The aim is the pressure at which Ta2Mo2O11 (R-3m) has a volume per atom of 14.0 Å³ (tolerance 0.1 Å³). Runs were done with r2SCAN+D3(BJ)-ATM in the unnamed code. There are no runs outside 0, 2, 4 and 8 GPa, so intermediate settings cannot be checked.

At 2 GPa the result is 14.7 Å³. Current result: too high. Pressure lowers the volume per atom, so the correction points one way, and 8 GPa is the next run. It gives 13.0 Å³. From a linear estimate the target lies at about 4.5 GPa, so next is 4 GPa, the closest available. It gives 14.0 Å³. That meets the target: 4 GPa gives 14.0 Å³, after three runs.